Selecting one of the crystals that contain aluminium by minimum direct gap

Using CP2K with PBE+D3(BJ), the minimum direct gap is calculated for candidates from 15 crystals that contain aluminium, one at a time, until one reaches 1.05 eV within 0.20 eV. The search is guided by the mean atomic mass, which is already known for all candidates:

```
candidate           mean atomic mass (u)
AlN (NiAs type)                    20.49
Al2S3 (Cc)                         30.03
Al2Ga2InSb5 (Imm2)                 91.70
SrAl2B2O7 (R32)                    22.93
Al5Sb3AsP (R3m)                    60.61
Al3Ga3SbAs5 (Cm)                   65.54
Al4AsP3 (P-43m)                    34.47
Al2SbBr (Cm)                       63.91
Al4Te2SeS (P3m1)                   59.27
NaAlH4 (I4_1/a)                     9.00
AlInP2 (R3m)                       50.94
AlGa2InAs4 (P-4m2)                 72.62
AlB2N3 (Amm2)                      15.10
Al3InSb4 (Pmm2)                    85.35
Al4As3P (P-43m)                    45.46
```

For crystals that contain aluminium, previous results indicate that the minimum direct gap is mostly smaller where the mean atomic mass is higher, and the search makes use of this.

Starting with SrAl2B2O7 gives a minimum direct gap of 4.78 eV.

The result lies above the target. The next choice, AlGa2InAs4, has a higher mean atomic mass of 72.62 u and gives 0.34 eV.

A straight line through the two most recent results gives an estimated mean atomic mass of 64.67 u for the target. Al2SbBr, whose mean atomic mass of 63.91 u is the nearest available, gives 0.55 eV.

Linear estimate from the last two results: mean atomic mass about 43.17 u. Closest remaining candidate: Al4As3P, at 45.46 u. Result: 1.49 eV.

Drawing a straight line through the two latest results gives a mean atomic mass of about 54.10 u. AlInP2, with 50.94 u, is the nearest of those remaining and gives 1.56 eV.

AlInP2 does not follow the expected trend: its result is further from the target. The mean atomic mass alone is therefore not a reliable guide, and the search carries on. Since the result is above the target, Al4Te2SeS is chosen next for its higher mean atomic mass of 59.27 u. Its result is 1.16 eV.

This is the crystal that was sought, and the search ends here.